Picking out one of the crystals of space group R3m that contain germanium by its minimum direct gap

Suppose we want a crystal with a minimum direct gap of 0.97 eV, give or take 0.09 eV, among 8 crystals of space group R3m that contain germanium. We calculate the minimum direct gap of the candidates one by one with PBEsol, using VASP 6.6.1. The structures themselves come from an earlier relaxation with PBE, not from the method used for the properties. We do not need to calculate the mean atomic mass, because it is already known for all candidates, and the table lists it.

```
candidate	mean atomic mass (u)
Si3Ge2	45.90
Si4GeC5	24.50
Ge2SnN4	45.71
TiGe2N4	35.59
Si6GeC7	23.23
Si3Ge	39.22
ZrGe2N4	41.79
Ge2SiN4	32.77
```

To choose among the candidates, we relied on a trend seen in earlier results for crystals of space group R3m that contain germanium: a higher mean atomic mass mostly goes with a smaller minimum direct gap.

The calculation for Si6GeC7, the first candidate, gives 2.99 eV. This is too high, so we next take a crystal with a higher mean atomic mass: ZrGe2N4, whose mean atomic mass is 41.79 u. It gives 0.75 eV. A linear estimate from the last two results points to a mean atomic mass of roughly 39.97 u. Among the crystals not yet calculated, Si3Ge is nearest at 39.22 u, and we obtain 0.96 eV. That matches the target of 0.97 eV, and so this crystal is the one sought. The search took three runs in total.